Finding the share of Sn replaced by Sb that gives SiGe5Sn4 (Imm2) the wanted lattice parameter c

The question is at which share of Sn replaced by Sb the lattice parameter c of SiGe5Sn4 (Imm2) reaches 30.351 Å, within 0.001 Å. I answered it with PET-MAD-S 1.6 calculations in UPET. At the moment the only settings I can compute are 0, 5, 12.5 and 25 %.

The first run, at 25 %, gives 30.147 Å. My first run sat at the very end of the available settings. Its value came out too low. So the search can only move in one direction. I ran 12.5 % next. The result is 30.327 Å. The direction was right, the distance too short. The next run, at 0 %, gives 30.353 Å. Since the target falls between 0 % and 12.5 %, I tried 5 %. That gives 30.351 Å. This is close enough to 30.351 Å. The search ends after four runs.

Here are all the runs, in the order I made them.

| share replaced (%) | c (Å) |
|---|---|
| 25 | 30.147 |
| 12.5 | 30.327 |
| 0 | 30.353 |
| 5 | 30.351 |